The task is to find the biaxial strain in the (0001) plane at which Hf7CN6 (R-3m) has a strain normal to the plane of −0.8 %, within 0.2 %. The runs use PBEsol in VASP 6.6.1. The set of possible settings is fixed. It consists of -2, -1, +1 and +2 %.

First run: −1 %, giving 0.9 %. Because a crystal that is stretched in a plane usually gets thinner across it and the current value is too high, the next setting to try is +1 %. This yields −0.8 %. The result is close enough to the target −0.8 %. No further run is needed.